Calculations with SCAN in VASP 6.6.1 were used to establish the biaxial strain in the (001) plane at which SnPb2SeS2 (I4/mmm) attained a density of 6.974 g/cm³, with a tolerance of 0.010 g/cm³. The grid of settings comprised -0.75, 0, +0.75 and +1.5 % only.

The first run, at +1.5 %, gave 6.876 g/cm³. The value obtained so far was too low. Since stretching a crystal usually lowers its density, the next run used 0 %, which gave 7.067 g/cm³.

From the last two points, a linear estimate put the target at roughly +0.73 %. The closest setting, +0.75 %, was used next and gave 6.970 g/cm³. This agreed with the target of 6.974 g/cm³ within the tolerance, and no more runs were needed after three runs.